**Tuning the minimum direct gap of CaZnCl4 (single layer) by biaxial strain in its plane**

We search for the biaxial strain in its plane that brings the minimum direct gap of CaZnCl4 (single layer) to 5.623 eV. The tolerance is 0.010 eV. All runs use HSE06@PBE in GPAW 26.7.0. All structures come from an earlier relaxation with PBE. We can run at 0, +0.75, +1.5 and +3 %. No other settings are possible.

We start at 0 %. The result is 5.698 eV. The first run sat at the edge of the available settings. Its value came out too high. All remaining candidates lie on one side, and +0.75 % is next. It yields 5.652 eV. A straight line through the two latest points suggests +1.22 %. Running at +1.5 %, as close as the settings allow, gives 5.604 eV. The target of 5.623 eV lies between the results for +0.75 % and +1.5 %. Neither result is within the tolerance. The closer one is +1.5 %, with 5.604 eV. A straight line between the two results reaches the target at about +1.20 %.

All runs described above are listed here in order.

```
strain (%)  minimum direct gap (eV)
0                             5.698
0.75                          5.652
1.5                           5.604
```